Goal: among 11 point defects in crystals that contain tellurium, find one whose maximum gap near the Fermi level is 2.223 eV, allowing 0.040 eV either way. We run PBEsol in SIESTA 5.4.2 for one candidate at a time. From previous calculations, we already know the change in volume per atom of every candidate. They are listed below.

```json
[
  {"candidate": "Zn4Te2SeS", "crystal structure": "P3m1", "defect": "Cd-doped, cell of 32 atoms", "change in volume (%)": 1.347},
  {"candidate": "Cd2TeSe", "crystal structure": "P-4m2", "defect": "12.5% Sb", "change in volume (%)": -0.168},
  {"candidate": "Ge2Sn2Te3Se", "crystal structure": "Cm", "defect": "8.33% Br", "change in volume (%)": 0.014},
  {"candidate": "Pb2TeS", "crystal structure": "R-3m", "defect": "14.3% As", "change in volume (%)": -1.865},
  {"candidate": "Zn5CdTe6", "crystal structure": "Cm", "defect": "10% Li", "change in volume (%)": -0.312},
  {"candidate": "ZnCdTe2", "crystal structure": "R3m", "defect": "14.3% Mn", "change in volume (%)": 0.176},
  {"candidate": "Zn2TeS", "crystal structure": "P3m1", "defect": "6.25% Al", "change in volume (%)": 1.219},
  {"candidate": "ZnCd2Te3", "crystal structure": "P3m1", "defect": "Hg-doped, cell of 24 atoms", "change in volume (%)": 0.161},
  {"candidate": "KLiTe", "crystal structure": "P4/nmm", "defect": "I-doped, −1% biaxial strain in the (001) plane, cell of 24 atoms", "change in volume (%)": 3.811},
  {"candidate": "CdHg6Te5Se2", "crystal structure": "R3m", "defect": "20% Sb", "change in volume (%)": -0.665},
  {"candidate": "Zn2Cd2TeSe3", "crystal structure": "P3m1", "defect": "12.5% Al", "change in volume (%)": 0.062}
]
```

Earlier results for point defects in crystals that contain tellurium show that those with a larger change in volume per atom mostly have a larger maximum gap near the Fermi level. We use that to pick the next candidate. We start with Zn2Cd2TeSe3 with 12.5% Al, which gives 0.490 eV. The result is below the target, so we move to a larger change in volume per atom and try I-doped KLiTe, at 3.811 %. It gives 2.225 eV. This crystal meets the target of 2.223 eV within the tolerance, and the search ends.